The question addressed here is the share of Mo replaced by W needed for the density of states near the Fermi level of Mo2SiC (P-6m2) to reach 0.402 states/eV per atom within 0.005 states/eV per atom. It is answered by PBE calculations run in SIESTA 5.4.2. The crystal structures used in these calculations had previously been relaxed with PBEsol. Calculations are available only at 0, 33.3, 50, 83.3 and 100 %.

At 100 %, the starting point, the value is 0.384 states/eV per atom. A value that is too low at the extreme setting of the range leaves only one direction open. The search continued with 83.3 % and obtained 0.401 states/eV per atom. This lies within the tolerance, and the search ends after two runs.